Finding the strain along [001] under uniaxial stress that gives NiSi (Pmmn) a chosen minimum optical phonon frequency

Here the task is to find the strain along [001] under uniaxial stress that brings the minimum optical phonon frequency of NiSi (Pmmn) to 196 cm⁻¹, with a tolerance of 2 cm⁻¹. The runs are done with PBEsol in SIESTA. The runs I have available cover -4.5, -3, -1.5 and 0 % and nothing in between.

My first calculation is at -4.5 %. It gives 205 cm⁻¹. My first run used a setting at one end of the range, and the value came out too high. That leaves settings on one side only, so I try -1.5 % next, which gives 180 cm⁻¹. A straight line through the last two runs reaches the target at about -3.4 %. The nearest setting available is -3 %, which gives 196 cm⁻¹. So the target is met at -3 %, with 196 cm⁻¹, after three runs.